The pressure is sought at which Mo (bcc) has a lattice parameter a of 3.1538 Å, within 0.0020 Å, using calculations with PBE in CP2K. Calculations are available only at 0, 2, 4, 6 and 8 GPa.

The initial run at 2 GPa yields 3.1609 Å. It is known that pressure usually shortens the lattice parameters. As the current value is too high, the next run uses 6 GPa and gives 3.1456 Å. Drawn through the last two runs, a straight line meets the target at about 3.9 GPa. The next run is at 4 GPa, the nearest setting, and gives 3.1531 Å. With this value inside the tolerance, no further runs are needed.